## Candidate search by ionisation energy across films with (10-10) faces

Target: an ionisation energy of 11.242 eV, within 0.100 eV, among 13 films with (10-10) faces. Each candidate is calculated in turn with HSE06@PBE in GPAW. The crystal structures had been relaxed with PBEsol before these calculations.

For each candidate, the band gap is already known from earlier calculations:

```
candidate,crystal structure,film,band gap (eV)
ZnSe(10-10),wurtzite,13.8 Å,2.6
HgTe(10-10),P3_121,6.5 Å,1.0
SiGe(10-10),wurtzite,"6.8 Å, H-capped",1.7
GaAs(10-10),wurtzite,3.5 Å,2.4
CaLiP(10-10),P-62m,12.0 Å,1.6
ZnO(10-10),wurtzite,14.0 Å,2.5
LiAgCl2(10-10),R-3m,6.5 Å,2.7
MgZnO2(10-10),R-3m,5.2 Å,2.3
BaP2C(10-10),R-3m,9.0 Å,1.4
GaInO3(10-10),P6_3/mmc,5.8 Å,2.9
LuF3(10-10),P-3m1,6.7 Å,9.5
Ga5InAs6(10-10),P31m,12.1 Å,1.8
Zn2CdSe3(10-10),P6_3mc,10.6 Å,2.2
```

Guided by earlier results for films with (10-10) faces, where a larger band gap mostly came with a higher ionisation energy, the search picks candidates accordingly.

The first candidate is Ga5InAs6(10-10), and its ionisation energy comes out as 5.410 eV. That is too low, so a crystal with a larger band gap is next: LuF3(10-10), with a band gap of 9.5 eV. It gives 11.279 eV. Target of 11.242 eV met. This crystal is the one the search was after.